I want to find, among 12 crystals that contain copper, one with a density of 10.51 g/cm³ within 0.20 g/cm³. Each candidate is calculated separately with MACE-MPA-0 in MACE 0.3.16. I use the known mean atomic mass of the candidates, given in the following table.

| candidate | structure | mean atomic mass (u) |
|---|---|---|
| Cu2AgIr | I-4m2 | 106.80 |
| Co3Cu4Pt | P3m1 | 78.26 |
| Ni3CuAg2Sn2 | Pm | 86.60 |
| Al2CoCu | R3m | 44.11 |
| In5CuO8 | F-43m | 54.69 |
| InCuO2 | P6_3/mmc | 52.59 |
| Y6FeCu3 | P-6 | 77.99 |
| Cr6CoCu | P-6m2 | 54.31 |
| Ti5Cu3 | P4/mmm | 53.75 |
| MgCd2Cu3O6 | P3m1 | 44.65 |
| AlNiCu | Imma | 49.74 |
| AlGaCu2Se4 | I-4 | 67.46 |

Earlier results for crystals that contain copper show that those with a higher mean atomic mass mostly have a higher density. I use this to choose the next candidate.

1. I begin with In5CuO8 and get a density of 6.55 g/cm³.
2. To bring the value up I need a higher mean atomic mass, so I calculate Co3Cu4Pt (78.26 u) and find 10.57 g/cm³.

This crystal is the answer, and I need no further candidates.